In this example we search 10 crystals of space group F-43m for a longitudinal speed of sound of 6.28 km/s, allowing 0.20 km/s, and we calculate the longitudinal speed of sound of one candidate at a time with PBEsol in VASP.

Earlier calculations provide the mean nearest-neighbour distance for each of the candidates, and we collect these values in the table that follows.

```
candidate   mean nearest-neighbour distance (Å)
CsKSnCl6                                 2.7016
CsRbZrI6                                 3.1160
KNaGeF6                                  1.9852
LuAlNiRe                                 2.7153
LiAlPtSn                                 2.7490
LuZnInNi                                 2.7976
TiAlIrRu                                 2.6139
MgZnIn4O8                                2.0703
MgAl4PbO8                                1.9709
BaSrHfGeO6                               2.1104
```

Among crystals of space group F-43m, a larger mean nearest-neighbour distance has mostly gone together with a lower longitudinal speed of sound in earlier results. We use this trend to decide which candidate to try next.

1. Our first choice is LuZnInNi, for which we obtain 3.93 km/s.
2. Since the value is too low, the search turns to a smaller mean nearest-neighbour distance, choosing BaSrHfGeO6 (2.1104 Å). It gives 6.55 km/s.
3. Since the result is too high, TiAlIrRu comes next. Its mean nearest-neighbour distance of 2.6139 Å is larger. The calculation gives 6.28 km/s.

That falls within the tolerance, so the search ends here with this crystal after three runs.